# Target density of LiSb3O8 (P2_1/c): determination of the pressure

Calculations with PBEsol in VASP 6.6.1 determine the pressure at which the density of LiSb3O8 (P2_1/c) comes to 6.16 g/cm³, within 0.02 g/cm³. The choice of setting is restricted to 0, 3, 6 and 9 GPa.

The first run, at 0 GPa, gives 6.05 g/cm³. The current value is too low. It is known that pressure raises the density, so the search moves to 6 GPa and obtains 6.29 g/cm³.

By a straight line through the last two results, the target lies at about 2.8 GPa. Run at the nearest setting, 3 GPa: 6.17 g/cm³. The result is within the tolerance, so the search stops here, after three runs.